Among 11 crystals of space group Pm, I searched for one whose formation energy is -0.227 eV/atom to within 0.020 eV/atom. Each candidate was calculated separately with PBE in VASP 6.6.1. I start from the volume per atom of the candidates, which earlier calculations have already determined. The values are listed below.

| candidate | volume per atom (Å³) |
|---|---|
| Co2Ni3Pd3Ge8 | 14.68 |
| Ga4In4Sb7As | 32.46 |
| Lu2Mn12P7 | 12.59 |
| Ta2PtWSi4 | 15.17 |
| Mn3Co4WP4 | 11.57 |
| Ga4In6Sb3AsP6 | 27.28 |
| GaIn3Ag3Sb | 23.64 |
| AlGa2InAs2N2 | 18.08 |
| Ho2Cr12As7 | 15.17 |
| Hf2Si3PbN8 | 13.69 |
| Mg3CdCo2Te6 | 31.81 |

I guide the choice by a trend seen in earlier results for crystals of space group Pm: those with a larger volume per atom mostly have a higher formation energy.

1. I began with Co2Ni3Pd3Ge8, whose formation energy I calculated as -0.312 eV/atom.
2. Since the value falls short of the target, I took AlGa2InAs2N2, whose volume per atom is larger at 18.08 Å³. The result was -0.216 eV/atom.

That matches the target of -0.227 eV/atom within the tolerance, so this is the crystal I was after.